For TaVO5 (Pm), the pressure is sought at which the lattice parameter a equals 3.704 Å to within 0.005 Å. The runs use LDA in VASP. Calculations can be done at 0, 3, 6 and 9 GPa and at no other setting.

The first run, at 0 GPa, gives 3.740 Å. It is known that pressure usually shortens the lattice parameters. With the current value too high, the search continues at 3 GPa, which yields 3.705 Å. The result lies close enough to 3.704 Å, so the search stops after two runs.